Which of 10 crystals of space group P-42m has a volume per atom of 22.84 Å³, within 0.50 Å³? Each candidate is calculated in turn. The calculations use SevenNet-0+D3(BJ) in SevenNet.

Each candidate's mean atomic mass is given in the following table.

```
candidate,mean atomic mass (u)
Al2GaInN4,37
ZrHf3Se8,105
ZrHf3S8,74
Y2GaInN4,52
ZrHf3O8,63
LaScAl4Bi2O12,45
Zr3HfO8,48
YAl2GaN4,34
ScAl2GaN4,28
Zr3HfSe8,90
```

Earlier results for crystals of space group P-42m show a trend. Those with a higher mean atomic mass mostly have a larger volume per atom. This guides the choice. The rule applies only to crystals of space group P-42m. The first candidate is ZrHf3S8. Its volume per atom comes out at 19.92 Å³. The value falls short. A higher mean atomic mass should help. Zr3HfSe8 has 90 u and gives 23.10 Å³. It matches the target of 22.84 Å³. The search stops after two runs.